Setting the mean nearest-neighbour distance of Si4GeSn2C5 (P3m1) through the biaxial strain in the (10-10) plane

Target: a mean nearest-neighbour distance of 2.0082 Å for Si4GeSn2C5 (P3m1), within 0.0010 Å. The setting varied is biaxial strain in the (10-10) plane, and each run is carried out with SevenNet-0 in SevenNet. The workflow supports runs at the following settings only: 0, +1.2, +2.4 and +3.6 %.

A first calculation at 0 % returns 1.9978 Å. Because stretching a crystal usually moves its atoms apart and the current value is too low, the workflow selects +2.4 % as the next setting. It returns 2.0130 Å. A linear estimate from the last two results puts the target at roughly +1.6 %, so the next run is at +1.2 %. It gives 2.0055 Å. No setting meets the tolerance. The target of 2.0082 Å lies between the results for the neighbouring settings +1.2 % and +2.4 %, but neither is close enough. The nearer is +1.2 %, at 2.0055 Å. A straight line between the two results reaches the target at about +1.6 %.